Task: among 11 crystals that contain gallium, find one with a band gap of 2.6 eV ± 0.1 eV. Each candidate is calculated separately with r2SCAN in VASP. Structures were relaxed beforehand with PBEsol.

The table gives the known mean atomic mass of every candidate.

```
candidate	structure	mean atomic mass (u)
GaIn2Te2Se	P3m1	105.6
Ga6Se7	P2_1/m	74.7
Y2AlGaN4	Cm	41.3
ScGa2N3	Cm	37.7
Al2GaAs3	Imm2	58.1
Ga2SbN	Cm	68.8
GaBiTe2H2	Pmm2	89.3
AlGaInN3	P3m1	42.3
Al4GaIn3O12	R3	35.7
GaCuSeO	R3m	57.1
Ga5AsP4	R3m	54.7
```

Earlier results for crystals that contain gallium show that those with a higher mean atomic mass mostly have a smaller band gap. This guides the choice of candidates. The first candidate is Ga5AsP4, with a band gap of 1.6 eV. Below the target. Next is Al4GaIn3O12, whose mean atomic mass is lower at 35.7 u, with a result of 3.4 eV. A straight line through the last two results gives a target mean atomic mass of about 44.1 u. AlGaInN3, at 42.3 u, is the closest one left and yields 1.1 eV. From the last two results, a linear estimate puts the target near a mean atomic mass of 38.0 u. The next candidate is therefore ScGa2N3, with 37.7 u. It gives 2.6 eV. This is the crystal that was looked for. Total: four runs.